The task is to find the pressure at which LiCoO2 (R-3m) has a bulk modulus of 183 GPa, to within 3 GPa. The bulk modulus is calculated with PBEsol in VASP. We are restricted to runs at 0, 5, 10 and 15 GPa.

Starting at 15 GPa, we obtain 225 GPa.

Next comes 10 GPa, which gives 204 GPa. It is chosen because the first run, made at the extreme setting, gave a value that was too high, so only settings on the opposite side are left to try.

A straight line through the last two runs reaches the target at about 5.0 GPa. The nearest available setting is 5 GPa, which gives 183 GPa.

That result is close enough to 183 GPa, and the search stops after three runs.